At what biaxial strain in the (110) plane does CsRbH2 (P4/mmm) get an electronic permittivity of 3.68, within 0.01? Calculations with PBEsol in Quantum ESPRESSO answer that. Runs were only possible at -2.4, -1.2, 0, +1.2 and +2.4 %, so the answer is limited to those points.

At -2.4 %, the first calculation comes out at 3.79. With the first run at the end of the range already too high, the search could only move one way. Running -1.2 % gave 3.75. The last two results, joined by a straight line, hit the target at roughly +0.9 %. So next is +1.2 %, giving 3.69. With that, the target is met within tolerance and no further runs are needed.